Using PET-MAD-S 1.6 in UPET, I searched 15 crystals that contain indium for a longitudinal speed of sound of 5.113 km/s, within 0.100 km/s, one calculation at a time. Here is the mean nearest-neighbour distance of each candidate, as found in earlier calculations.

| candidate | structure | mean nearest-neighbour distance (Å) |
|---|---|---|
| Ba4Y2ScInSe10 | Cm | 2.83 |
| InAg7 | Fm-3m | 2.94 |
| AlIn4P5 | R3m | 2.49 |
| AlGaInP3 | I4mm | 2.44 |
| Sc3InN4 | I4/mmm | 2.24 |
| Ga3In2As4N | R3m | 2.34 |
| AlInS3 | R3c | 2.43 |
| Cs2InAgClF5 | I4mm | 2.38 |
| Ga2InAsP2 | Imm2 | 2.42 |
| GaIn2SbAs2 | P3m1 | 2.59 |
| Al5In3Sb8 | P3m1 | 2.71 |
| AlInBiAs | Pmm2 | 2.61 |
| GaIn2Sb3 | Imm2 | 2.72 |
| In4BiSbP2 | Cm | 2.64 |
| Ga2InSbP2 | Imm2 | 2.45 |

To pick the next candidate, I leaned on a pattern seen in earlier results for crystals that contain indium: where the mean nearest-neighbour distance is larger, the longitudinal speed of sound is mostly lower.

I began with GaIn2SbAs2 and got 3.936 km/s.

The value is too low, so the next candidate has a smaller mean nearest-neighbour distance: Ga2InAsP2, at 2.42 Å, giving 5.069 km/s.

So this is the crystal the search was meant to find.